The strain normal to the plane of SiO2 (P6_3/mmc) is to be brought to -0.988 %, within 0.200 %, by adjusting the biaxial strain in the (0001) plane. All runs use non-SCC DFTB in DFTB+ 25.1. The runs were restricted to -2.4, -1.2, +1.2 and +2.4 %, and no other settings can be evaluated.

The run at -2.4 % returns 1.975 %.

At this stage the result is too high. It is known that a crystal that is stretched in a plane usually gets thinner across it. The search therefore moves to +1.2 %, where the value is -0.925 %.

The value is sufficiently close to the target of -0.988 %, and the search is complete after two runs.